At which biaxial strain in the (0001) plane does the volume per atom of Na2TiMoO6 (R3) reach 11.8 Å³, within 0.1 Å³? Calculations with PET-OMAD-S in UPET 0.3.1 are used to find out. For this, the options are -3, -1.5, 0, +1.5 and +3 %, with nothing outside that list.

At 0 %, the first result is 11.3 Å³. The value so far is too low. Since stretching a crystal usually gives it more volume, the next run uses +3 %, which gives 11.8 Å³. That falls within tolerance, which finishes the search in two runs.